This example shows how to search for the biaxial strain in the (001) plane that brings the mean nearest-neighbour distance of ScAlN2 (P-4m2) to 1.9527 Å, within 0.0007 Å. Each run is an r2SCAN+rVV10 calculation in VASP. You cannot pick any setting you like, though. A run can be carried out at -2.4, -1.6, -0.8 and 0 % only.

Our first calculation is at 0 %. The result is 1.9667 Å.

So far the value is too high. Since stretching a crystal usually moves its atoms apart, the next setting to try is -1.6 %, which gives 1.9577 Å.

A linear estimate from the last two runs points to about -2.49 %. The nearest setting we can use is -2.4 %, and it gives 1.9529 Å.

This lies within the tolerance, so the search is finished after three runs.